**Finding the pressure that gives K2TeCl6 (Fm-3m) its desired effective hole mass**

Calculations with r2SCAN, performed in the unnamed code, are used to locate the pressure at which K2TeCl6 (Fm-3m) has an effective hole mass of 1.37 mₑ, within 0.02 mₑ. Within this study, a crystal can be computed at 0, 1, 2 and 4 GPa only.

The search begins at 0 GPa, where the result is 1.83 mₑ. With the extreme setting of the first run giving too high a result, every remaining candidate lay on a single side of it. Of these, 2 GPa was tried next, and the calculation returned 1.58 mₑ. A linear estimate from the two most recent results points to roughly 3.7 GPa. The closest setting that can be used is 4 GPa, and it yields 1.36 mₑ. With this result inside the tolerance, the search is complete after three runs.